Screening of crystals that contain zinc for a target longitudinal speed of sound

The task is to find, among 15 crystals that contain zinc, one whose longitudinal speed of sound equals 4.534 km/s within 0.100 km/s. Each candidate is calculated in turn with VASP 6.6.1 at the PBEsol level.

In the following table, the volume per atom known from earlier calculations is shown for each candidate.

| candidate | structure | volume per atom (Å³) |
|---|---|---|
| Zn2CdS3 | P3m1 | 20.995 |
| Zn2TeSe | I-42d | 25.053 |
| MgZnSi2S6 | P1 | 21.311 |
| Zn2TeS | P3m1 | 23.465 |
| ZnIn2Te4 | I-4 | 32.762 |
| Ti2ZnCdO6 | R3 | 10.977 |
| Zn3CdSe4 | P-43m | 23.823 |
| MgZnCd2Se4 | Amm2 | 26.150 |
| ZnPbS2 | R-3m | 20.347 |
| Mg3Zn3Te5Se | P31m | 29.472 |
| ZnSe | R3m | 22.412 |
| ZnAg | WC type | 15.391 |
| ZnNi3 | Cu3Au type | 10.929 |
| Zn3CdSe2S2 | R3m | 22.153 |
| Mg3Zn2O5 | R-3m | 9.504 |

Among crystals that contain zinc, those with a larger volume per atom have mostly been found to have a lower longitudinal speed of sound. The choice is guided accordingly. A first calculation is made for ZnIn2Te4, giving 2.967 km/s. The value falls short of the target. Next, Zn3CdSe4 is chosen for its smaller volume per atom (23.823 Å³), and 4.148 km/s is obtained. A straight line through the last two results puts the target at a volume per atom of about 20.901 Å³. Of the remaining candidates, Zn2CdS3 comes nearest (20.995 Å³) and gives 4.872 km/s. By a straight line through the last two points, the target lies near a volume per atom of 22.315 Å³. ZnSe, with 22.412 Å³, comes closest and gives 4.399 km/s. A straight line through the last two results puts the target at a volume per atom of about 22.008 Å³. Of the candidates left, Zn3CdSe2S2 comes nearest, at 22.153 Å³. It gives 4.513 km/s. This is the crystal that was sought, and the search ends after five runs.